### Which of the crystals of space group Fd-3m has the wanted density?

Which of 15 crystals of space group Fd-3m has a density of 3.09 g/cm³, within 0.30 g/cm³? We calculate the density with r2SCAN in VASP 6.6.1, one candidate at a time. We already know the mean atomic mass of every candidate, as the table shows.

| candidate | mean atomic mass (u) |
|---|---|
| NaAlO2 | 20.49 |
| LiAl | 16.96 |
| LiCd | 59.67 |
| Sn2Bi2O7 | 69.76 |
| Y2Ge2O7 | 39.55 |
| Pb2As2O7 | 61.48 |
| AuPd | 151.69 |
| LiGa | 38.33 |
| LiIn | 60.88 |
| CsGaO2 | 58.66 |
| Al2Si2O7 | 20.19 |
| AlH3 | 7.50 |
| AlTlO2 | 65.84 |
| CdAg | 110.14 |
| Si3P4 | 29.74 |

Among crystals of space group Fd-3m, a higher mean atomic mass mostly goes with a higher density, according to earlier results. This guides our next pick. First we calculate Y2Ge2O7, which gives a density of 5.91 g/cm³. The value is too high. Next comes AlH3, whose mean atomic mass of 7.50 u is lower, and it gives 1.10 g/cm³. A linear estimate from the last two results points to a mean atomic mass of about 20.76 u. We take NaAlO2, at 20.49 u the closest remaining candidate, and obtain 2.18 g/cm³. A straight line through the last two results puts the target at a mean atomic mass of about 31.44 u. Of the candidates left, Si3P4 comes nearest (29.74 u), and it gives 2.90 g/cm³. This is the crystal we are looking for, so the search stops here.